The aim here is to find the biaxial strain in the (001) plane at which BiSbTe2S (Pm) has a volume per atom of 30.73 Å³, give or take 0.02 Å³. Each run uses PBEsol in VASP 6.6.1. Runs can be done only at 0, +0.75, +1.5 and +2.25 %, and at no other settings.

The search opens with a run at 0 %. The result is 30.57 Å³. +0.75 % comes next, because the value is too low and stretching a crystal usually gives it more volume. This run gives 30.74 Å³. That falls within tolerance, which finishes the search in two runs. An interpolation between the runs puts the exact value of 30.73 Å³ at about +0.706 %.